Search over 12 crystals that contain phosphorus for an electronic permittivity of 4.0, within 0.3. One r2SCAN calculation per candidate, run in the unnamed code.

Each candidate's minimum direct gap is already known from earlier calculations, as listed below.

```json
[
  {"candidate": "SnPN3", "structure": "Amm2", "minimum direct gap (eV)": 2.04},
  {"candidate": "RbPF6", "structure": "R-3", "minimum direct gap (eV)": 8.57},
  {"candidate": "MgP2O6", "structure": "C2/m", "minimum direct gap (eV)": 6.13},
  {"candidate": "AlGa2As2P", "structure": "P3m1", "minimum direct gap (eV)": 1.55},
  {"candidate": "SiPN3", "structure": "Amm2", "minimum direct gap (eV)": 2.11},
  {"candidate": "MgCdSn2P4", "structure": "I-4", "minimum direct gap (eV)": 1.32},
  {"candidate": "InPSe2S2", "structure": "C2", "minimum direct gap (eV)": 2.47},
  {"candidate": "Al2AsP", "structure": "P-4m2", "minimum direct gap (eV)": 1.82},
  {"candidate": "AlGa2AsP2", "structure": "C222_1", "minimum direct gap (eV)": 1.78},
  {"candidate": "GePN3", "structure": "Amm2", "minimum direct gap (eV)": 1.59},
  {"candidate": "GaInP2", "structure": "Pmn2_1", "minimum direct gap (eV)": 1.46},
  {"candidate": "Ga2AsP", "structure": "P-4m2", "minimum direct gap (eV)": 1.57}
]
```

Among crystals that contain phosphorus, a larger minimum direct gap has mostly gone with a lower electronic permittivity in earlier results. The search uses this to pick candidates. The first candidate is Ga2AsP. Its electronic permittivity comes out as 10.4. To bring the value down, MgP2O6 is chosen for its larger minimum direct gap (6.13 eV). Result: 2.7. Too low, so a crystal with a smaller minimum direct gap is next: SiPN3 (minimum direct gap 2.11 eV). It gives 4.0. Result for SiPN3: 4.0, which meets the target.